We look for the biaxial strain in the (001) plane that brings the mean nearest-neighbour distance of SiGeSn2O8 (P2/m) to 1.887 Å, within 0.001 Å, using rigid-ion Morse calculations in LAMMPS 22 Jul 2025. Each candidate setting must come from this list: 0, +0.75, +1.5 and +2.25 %.

The first run, at +0.75 %, gives 1.880 Å. So far the result is too low, and physics points the way: stretching a crystal usually moves its atoms apart. The search therefore tries +1.5 % and obtains 1.883 Å. Drawing a straight line through the two latest points puts the target near +2.50 %. At +2.25 %, the nearest setting we can use, the value is 1.887 Å. That meets the target of 1.887 Å within the tolerance, so no further runs are needed.